Goal: a formation energy of -0.78 eV/atom, to within 0.06 eV/atom. The candidates are 12 crystals that contain cadmium. MACE-MPA-0+D3(BJ) calculations in MACE 0.3.16 are run for one at a time.

The volume per atom of every candidate is known from earlier calculations. Here they are.

```
candidate	structure	volume per atom (Å³)
Cd3HgBr3Cl5	Cm	27.1
CdHg3Br8	Pmm2	33.3
MgZn4CdO6	Cm	12.8
Zn2CdHgSe3S	Pm	24.9
Zn5CdS6	P3m1	20.4
Zn2Cd2Te3Se	Fmm2	30.1
Zn3Cd2HgS6	P3m1	22.4
CdSiO3	R32	10.3
Li2CdGeO4	C222_1	12.5
MnCdSe2	Cm	26.9
Zn3CdO4	R-3m	10.7
Zn2Cd2TeSe2S	P3m1	26.3
```

For crystals that contain cadmium, earlier results help. When the volume per atom is larger, the formation energy is mostly higher as well. The choice follows this trend.

First up: Zn3Cd2HgS6, with a formation energy of -0.66 eV/atom. Above target, so the search turns to a smaller volume per atom. Zn5CdS6 has 20.4 Å³ and gives -0.82 eV/atom. It meets the tolerance. This crystal is the answer, found after two runs.